# Worked problem: a target shear modulus among crystals of space group R-3

Sought is a crystal among 12 crystals of space group R-3 whose shear modulus lies within 5.00 GPa of 83.87 GPa. Calculations use PET-MAD-S 1.6 in UPET 0.3.1, one candidate after another. Known mean nearest-neighbour distances of the candidates, from earlier calculations, are listed below.

```
candidate  mean nearest-neighbour distance (Å)
CuAg5Sn6                                  2.73
MgSiO3                                    1.81
In7CCl12                                  2.57
GaInS3                                    2.44
ZnGeO3                                    1.90
ZnSiO3                                    1.81
CuAuSn2                                   2.63
TiCu2WO6                                  1.95
Si                                        2.35
CaPdBr6                                   2.55
Al6Ag                                     2.82
Li2SbPO6                                  1.78
```

To choose the next candidate, use the trend seen earlier for crystals of space group R-3: those with a larger mean nearest-neighbour distance mostly have a lower shear modulus.

1. The first candidate is Li2SbPO6, with a shear modulus of 130.78 GPa.
2. That is too high, so a crystal with a larger mean nearest-neighbour distance comes next: Si, with a mean nearest-neighbour distance of 2.35 Å. It gives 64.12 GPa.
3. The result lies below the target, so TiCu2WO6, whose mean nearest-neighbour distance is smaller at 1.95 Å, is tried. It gives 82.06 GPa.

This is the crystal that was looked for, so the search ends here.